My question here is simple: what biaxial strain in the (0001) plane brings the band gap of Li2TaNbO6 (R3) to 5.05 eV, give or take 0.01 eV? To find out, I ran HSE06 calculations in VASP 6.6.1. I used crystal structures that had already been relaxed with PBE. I could only run the calculations at -2.4, -1.2, 0, +1.2 and +2.4 %, so the answer has to come from those settings.

My first run, at 0 %, gives 5.02 eV. Too low, but a single run does not show which way the value moves. A second run at -1.2 % gives 5.05 eV. This is within the tolerance, so the search is over.